Target: volume per atom of Zr3HfN4 (C2/m) equal to 11.75 Å³ (tolerance 0.01 Å³). Varied: strain along [100] under uniaxial stress. Method: PBEsol, the unnamed code. The permitted settings are -2.4, -1.2, 0, +1.2 and +2.4 %. No other values can be requested.

Run 1: 0 %, result 11.70 Å³. The current value is too low. Since stretching a crystal usually gives it more volume, the next setting is +1.2 %, which gives 11.75 Å³. That lies within the tolerance, so no further runs are made.